A target maximum zone-centre phonon frequency without LO shift among crystals of space group I4/mmm

This search looks for a maximum zone-centre phonon frequency without LO shift of 199.9 cm⁻¹, within 20.0 cm⁻¹, among 11 crystals of space group I4/mmm. Each candidate is calculated in turn with PBEsol in VASP 6.6.1.

The following table gives the known mean atomic mass for all candidates.

```
candidate   mean atomic mass (u)
AgRu3                     102.77
Sc2AlN3                    26.49
MoSi2                      50.71
Pb3TeSe2                  151.19
SrCd2Ge2                   91.54
Hf2TiN3                    74.48
ScCo2Si2                   43.80
Al3In                      48.94
BaLi2Ta2O7                 52.09
Ge3Te2Se                   92.01
InO                        65.41
```

In earlier results for crystals of space group I4/mmm, a higher mean atomic mass usually accompanies a lower maximum zone-centre phonon frequency without LO shift. Candidates are chosen with this in mind.

1. Ge3Te2Se is calculated first. The result is 124.7 cm⁻¹.
2. The result undershoots. A lower mean atomic mass should help, so we take SrCd2Ge2 (91.54 u). It returns 211.4 cm⁻¹.

It matches 199.9 cm⁻¹ within the tolerance. The search ends after two runs.